Here we're looking for the biaxial strain in the (100) plane that gives YScGa4N6 (Cm) a band gap of 4.249 eV, within 0.010 eV. The calculations are done with B3LYP in VASP 6.6.1. For the structures, we started from ones relaxed with r2SCAN. The runs are limited to -1.6, -0.8, 0, +0.8 and +1.6 %, with nothing in between.

The first run, at 0 %, gives 4.338 eV. We're over the target. To see which way things go, we try -0.8 %, and that gives 4.376 eV. A straight line through the last two runs hits the target at about +1.87 %. The nearest setting we can use is +1.6 %, which gives 4.168 eV. A linear estimate based on the last two runs says about +0.67 %. The nearest setting we have is +0.8 %, giving 4.254 eV. That's within the tolerance of the target, so we can stop here.